Finding the pressure that gives W2Mo3 (R-3m) the mean nearest-neighbour distance I want

The aim is to locate the pressure for which the mean nearest-neighbour distance of W2Mo3 (R-3m) comes to 2.6759 Å within 0.0010 Å, using PET-OMAD-S in UPET 0.3.1. The calculations can only be done at 0, 2.5, 5 and 10 GPa, not at values in between.

Starting at 0 GPa, the calculation yields 2.6824 Å. The value so far is too high, and since pressure usually brings the atoms closer together, the next setting to try is 5 GPa, which gives 2.6687 Å.

Following a linear estimate based on the last two runs, the target lies near 2.4 GPa. The nearest available choice, 2.5 GPa, gives 2.6755 Å. This is close enough to the target of 2.6759 Å, and the search ends after three runs.